A search of bismuth-doped crystals for a specified substitution energy

Using PBEsol in VASP, the substitution energy is calculated for one candidate after another, in order to find which of 11 bismuth-doped crystals reaches 6.370 eV within 0.300 eV. Earlier calculations give the following values of change in volume per atom for the candidates.

| candidate | crystal structure | defect | change in volume (%) |
|---|---|---|---|
| MgO | rock salt | Bi-doped, cell of 32 atoms | 8.1 |
| Li2NbOsO6 | R-3 | Bi-doped, cell of 40 atoms | 2.3 |
| MgSiO3 | R-3 | Bi-doped, cell of 40 atoms | 5.2 |
| HfTiCN | I-4m2 | Bi-doped, cell of 32 atoms | 3.7 |
| Ge2SnSe2S | P3m1 | Bi-doped, cell of 24 atoms | 2.7 |
| PtGe2 | Pnnm | Bi-doped, cell of 24 atoms | 3.4 |
| SiC | P6_3mc | Bi-doped, cell of 32 atoms | 4.1 |
| Cd2HgTe2Se | P3m1 | Bi-doped, cell of 24 atoms | 2.0 |
| Cu3SbSe4 | I-42m | Bi-doped, cell of 32 atoms | 0.6 |
| Be4Te3Se | P-43m | Bi-doped, cell of 32 atoms | 0.3 |
| MgGa2GeN4 | Pmm2 | Bi-doped, +2% biaxial strain in the (001) plane, cell of 32 atoms | 2.8 |

Among bismuth-doped crystals, a larger change in volume per atom has in earlier results mostly gone with a higher substitution energy, and the search is guided accordingly.

The first crystal calculated is Bi-doped Cd2HgTe2Se, with a result of 2.019 eV.

To raise the result, the search moves to a larger change in volume per atom: Bi-doped MgSiO3, with 5.2 %, gives 8.662 eV.

The last two results suggest, by a linear estimate, a change in volume per atom of about 4.1 %. Bi-doped SiC is closest among those left, at 4.1 %. It yields 6.506 eV.

As this agrees with the target value of 6.370 eV within the tolerance, this crystal is the one sought.